We look for a crystal with a Young's modulus of 55.91 GPa, give or take 10.00 GPa, among 10 crystals of space group P3m1 that contain germanium. The Young's modulus is computed for one candidate after another, with PET-OMat-S in UPET. Earlier calculations give the mean nearest-neighbour distance of each candidate, listed below.

| candidate | mean nearest-neighbour distance (Å) |
|---|---|
| GePb2C | 2.416 |
| NiPdGe | 2.448 |
| CdGeN2 | 1.945 |
| Pd3Pt2Ge2Sn3 | 2.640 |
| Si7GeC8 | 1.902 |
| Ni2Ir2SiGe | 2.460 |
| Si4GeC5 | 1.903 |
| Co2Ni6Si3Ge | 2.334 |
| SiGeSn2Pb2 | 2.741 |
| Si5Ge7 | 2.420 |

In earlier results for crystals of space group P3m1 that contain germanium, the ones whose mean nearest-neighbour distance is larger mostly have a Young's modulus that is lower, so the mean nearest-neighbour distance is a useful guide here.

To start, we calculate Si5Ge7 and get 123.32 GPa. Being too high, this points towards a larger mean nearest-neighbour distance. The candidate Pd3Pt2Ge2Sn3, with a mean nearest-neighbour distance of 2.640 Å, gives 16.97 GPa. Following a straight line through the two latest results, we aim for a mean nearest-neighbour distance of about 2.559 Å. That points to Ni2Ir2SiGe (2.460 Å), which gives 56.56 GPa. That matches the target of 55.91 GPa, and the search ends after three runs.